### Screening crystals of space group R-3 that contain oxygen by volume per atom

Using PBE in CP2K, I calculate the volume per atom of 10 crystals of space group R-3 that contain oxygen one at a time until one gives 10.66 Å³ within 0.10 Å³.

The table gives the known mean atomic mass of each candidate.

| candidate | mean atomic mass (u) |
|---|---|
| La2AlGaO6 | 47.05 |
| TiZnO3 | 32.25 |
| Y6WO12 | 47.86 |
| LiTaO3 | 47.18 |
| LiSbO3 | 35.34 |
| SnPbB2O6 | 44.35 |
| Ti3SiO8 | 24.97 |
| HfAg2MoO6 | 58.62 |
| CdTiO3 | 41.65 |
| NbBiH2O6 | 39.99 |

For crystals of space group R-3 that contain oxygen, a higher mean atomic mass has mostly gone with a larger volume per atom in earlier results, and this guided my choice.

The first candidate is HfAg2MoO6, with a volume per atom of 12.47 Å³.

That is too high, so I take a crystal with a lower mean atomic mass next: La2AlGaO6, with 47.05 u. It gives 11.76 Å³.

A straight line through the last two results puts the target at a mean atomic mass of about 29.12 u. Of the remaining candidates, TiZnO3 comes nearest (32.25 u), and it gives 10.69 Å³.

So this crystal is the one I was looking for, found after three runs.